The question here is which strain along [100] under uniaxial stress brings the transverse strain of HgCdTe2 (P-4m2) to 0.76 % within 0.07 %, and we address it with PBEsol in SIESTA 5.4.2. Runs were possible at -2, -1, +1 and +2 % and at no other settings, which limits the question to these points.

A first calculation at +1 % gives -0.36 %. The value so far was too low. Because a crystal that is stretched in one direction usually shrinks across it, the next run used -1 %, which gave 0.38 %. The straight line through the two latest points crosses the target at about -2.0 %, and the nearest available setting, -2 %, yields 0.74 %. This lies within the tolerance, so the search ends here.